### Ge2SiN4 (Pm): determination of the strain along [010] under uniaxial stress required for a specified minimum direct gap

The task is to find the strain along [010] under uniaxial stress at which the minimum direct gap of Ge2SiN4 (Pm) reaches 4.726 eV, to within 0.005 eV. Calculations with HSE06 in VASP 6.6.1 are used to answer it. The crystal structures were relaxed beforehand with LDA. For this study, calculations are possible at -2, -1, 0, +1 and +2 % and at no other setting.

At +2 % the result is 4.680 eV.

Because the first setting was at the edge of the range and its value was too low, the remaining settings all lie in one direction. +1 % follows and returns 4.727 eV. That lies within tolerance, and no further runs are needed.